This section determines, by HSE06@PBE calculations in GPAW, the pressure that brings the band gap of GaInO3 (P6_3/mmc) to 3.20 eV with a tolerance of 0.01 eV. The geometries used here are not relaxed with the same method as the properties. They come from an earlier relaxation with PBEsol. The set of permitted settings is limited to 0, 1.5, 3 and 6 GPa, and any run must use one of these.

The first run, at 3 GPa, gives 3.27 eV. That is too high, but which way to go is not yet known from one run. A trial at 0 GPa gives 3.13 eV. A straight line through the last two runs reaches the target at about 1.5 GPa. The nearest available setting is 1.5 GPa, which gives 3.20 eV. With this the target of 3.20 eV is met to within tolerance, and no further runs are needed.